Finding the strain along [001] under uniaxial stress at which BaTe (rock salt) reaches a target electronic permittivity

The task is to find the strain along [001] under uniaxial stress at which BaTe (rock salt) has an electronic permittivity of 5.917, to within 0.007. Each run uses PBE in VASP. Runs can only be done at -2.4, -1.2, 0, +1.2 and +2.4 %. Nothing in between is available.

The search begins at 0 %, with a result of 5.981. The first value lies above the target. Which way to move is not yet known, so a second run follows at -2.4 %, with 6.059. Joining the last two results by a straight line gives about +2.0 % for the target. At +2.4 %, the nearest setting, the result is 5.914. This lies within the tolerance, and the search ends.